### Finding the biaxial strain in the (110) plane that gives MnSe (I-4m2) a chosen density

Suppose we want the density of MnSe (I-4m2) to be 5.227 g/cm³, within 0.005 g/cm³. At which biaxial strain in the (110) plane does this happen? We find out through calculations with LDA, run in GPAW 26.7.0. Only -2, -1, 0, +1 and +2 % are available as settings for the runs, and any answer must be chosen from among them.

The first run is made at 0 % and gives a value of 5.172 g/cm³.

Since the result so far is too low and since stretching a crystal usually lowers its density, the sensible next step is -2 %. Running it gives 5.227 g/cm³.

The result lies within the tolerance, which means the search is finished. Reaching 5.227 g/cm³ took two runs.